Question: at which biaxial strain in the (0001) plane does the minimum direct gap of CaMg2Bi2 (P-3m1) reach 0.444 eV, within 0.010 eV? Calculations with PBEsol in GPAW answer it. Runs can be made only at -0.5, 0, +0.5 and +1 %. Settings in between cannot be run.

First run: 0 %, giving 0.580 eV. Too high. A single run cannot tell which way to go. The next run is at +1 %: 0.445 eV. The tolerance is met. The search stops here.